Using PBE in VASP, I calculate the maximum zone-centre phonon frequency without LO shift of 10 crystals of the Cu3Au type that contain gold one at a time until one gives 160.2 cm⁻¹ within 2.0 cm⁻¹.

The volume per atom of each candidate is known from earlier calculations and is listed below.

```
candidate	volume per atom (Å³)
NiAu3	16.2
AuSn3	25.0
Ni3Au	12.7
CdAu3	18.6
Zn3Au	15.5
Ag3Au	17.8
Au3Pd	17.2
AuPt3	16.1
CuAu3	16.5
AuPd3	15.9
```

I chose candidates with this in mind: among crystals of the Cu3Au type that contain gold, earlier results show that the maximum zone-centre phonon frequency without LO shift is mostly lower where the volume per atom is larger.

1. Starting with CuAu3, I obtain a maximum zone-centre phonon frequency without LO shift of 151.1 cm⁻¹.
2. Since the value is below the target, I choose Zn3Au, whose volume per atom is smaller at 15.5 Å³. Its result is 165.6 cm⁻¹.
3. The last two results, joined by a straight line, suggest a volume per atom of about 15.9 Å³. I take AuPd3 (15.9 Å³) as the nearest candidate left and get 191.4 cm⁻¹.
4. The result for AuPd3 moved away from the target, against the rule of thumb, so the volume per atom is not all that counts. I continue the search. Since the value is above the target, I choose NiAu3, whose volume per atom is larger at 16.2 Å³. Its result is 160.8 cm⁻¹.

It matches the target of 160.2 cm⁻¹, so the search ends with this crystal.